We look for the pressure that brings the band gap of SiO2 (rutile) to 6.28 eV within 0.04 eV, using LDA in the unnamed plane-wave code. Runs are possible at -2, -1, 0, 0.9, 2.1, 4.5, 9, 15, 22.5 and 30 GPa, and at no other setting.

The first run, at −1 GPa, gives 5.76 eV. That is too low, and one run does not show which way to go, so we try 0 GPa. It gives 5.81 eV. A linear estimate puts the target at about 9.40 GPa. The closest available setting is 9 GPa, which yields 6.26 eV. We accept this result, since it falls within the tolerance around the target 6.28 eV. The search ends after three runs.